At which strain along [010] under uniaxial stress would the mean nearest-neighbour distance of Mg3CdI2N2 (Cmm2) come to 2.2974 Å, within 0.0005 Å? We answered this with PBE+D3 runs in SIESTA. Runs were possible only at 0, +0.8, +1.6 and +2.4 %.

The search began at +1.6 %, with a result of 2.2951 Å. Because stretching a crystal usually moves its atoms apart, and the value so far was too low, we moved to +2.4 %. It gave 2.2976 Å. This met the target of 2.2974 Å within the tolerance after two runs in total. An interpolation between the runs placed exactly 2.2974 Å at about +2.336 %.